### A target bulk modulus among crystals of space group Pm

Among 12 crystals of space group Pm, the task is to identify a crystal whose bulk modulus equals 46.1 GPa within 5.0 GPa. Each candidate in turn is calculated with PET-OMAD-S in UPET. Earlier calculations give the volume per atom for each candidate, as shown in the following table.

```
candidate      volume per atom (Å³)
Hf3NbAlSi3                   16.754
ZrHfSiGe                     17.553
HfSi7C8                      11.012
AlGa2InSb4                   30.086
AlGa2In5P8                   23.398
Si4GeSn2C5                   13.244
ZrTiTa2Si4                   15.379
AlGa2InSb2As2                26.965
ScAl2InN4                    12.419
Ti3WSi4                      14.241
Al2Ga2InAs3P2                22.755
Cd10Te8SeS                   32.586
```

Earlier results for crystals of space group Pm indicate that a larger volume per atom mostly goes together with a lower bulk modulus. The choice of candidates was based on this.

Starting with Si4GeSn2C5, the calculated bulk modulus is 145.8 GPa.

This is too high, so a crystal with a larger volume per atom is tried next: AlGa2InSb2As2, whose volume per atom is 26.965 Å³. It gives 53.6 GPa.

A straight line through the last two results puts the target at a volume per atom of about 28.081 Å³. Of the remaining candidates, AlGa2InSb4 comes nearest, with 30.086 Å³, and it gives 48.2 GPa.

This crystal therefore meets the target of 46.1 GPa, and no further candidates need to be examined.